The question is which of 9 films that contain indium has a surface energy of 1.52 J/m², within 0.01 J/m². The surface energy is calculated with CHGNet 0.3.0 in the chgnet package, for one candidate at a time.

The following table collects known values. It lists the mean nearest-neighbour distance of each candidate, as found in earlier calculations.

<table>
<tr><th>candidate</th><th>crystal structure</th><th>film</th><th>mean nearest-neighbour distance (Å)</th></tr>
<tr><td>GaInP2(11-20)</td><td>R3m</td><td>4.0 Å</td><td>2.36</td></tr>
<tr><td>GaIn4As5(100)</td><td>Imm2</td><td>4.3 Å</td><td>2.53</td></tr>
<tr><td>GaIn3P4(010)</td><td>Cm</td><td>6.1 Å</td><td>2.44</td></tr>
<tr><td>GaInSbAs(11-20)</td><td>R3m</td><td>4.3 Å</td><td>2.54</td></tr>
<tr><td>CuInS2(110)</td><td>I-42d</td><td>7.9 Å</td><td>2.31</td></tr>
<tr><td>InBi(100)</td><td>P4/nmm</td><td>7.3 Å</td><td>3.02</td></tr>
<tr><td>Sc4AlInN6(010)</td><td>C2/m</td><td>4.7 Å</td><td>2.12</td></tr>
<tr><td>In3AsP2(100)</td><td>Imm2</td><td>8.4 Å</td><td>2.53</td></tr>
<tr><td>LuInAu2(110)</td><td>Heusler</td><td>7.4 Å</td><td>2.92</td></tr>
</table>

The choice is guided by earlier results. For films that contain indium, those with a larger mean nearest-neighbour distance mostly show a lower surface energy.

The first calculation is for GaIn3P4(010). Its surface energy is 0.22 J/m². The value is too low. So the search moves to a smaller mean nearest-neighbour distance. The next candidate is Sc4AlInN6(010) (2.12 Å), which gives 1.51 J/m². So this crystal meets the target of 1.52 J/m². The search stops.